**Search over strain along [001] under uniaxial stress for a chosen uniaxial stress of LaYAl2O6 (P4/mmm)**

Target: a uniaxial stress of -2.178 GPa for LaYAl2O6 (P4/mmm), within 0.400 GPa. Calculations with SevenNet-l3i5 in SevenNet search over strain along [001] under uniaxial stress. Runs can be made at -1.6, -0.8, +0.8 and +1.6 % and at no other settings.

The first run, at +0.8 %, gives 1.876 GPa. The value so far is too high. Since more stretching needs more tensile stress, the next run uses -1.6 %, which gives -3.809 GPa. The last two runs, joined by a straight line, point to about -0.91 %. -0.8 % is the closest available and gives -1.909 GPa. That is close enough to -2.178 GPa, within tolerance, so no further run is made.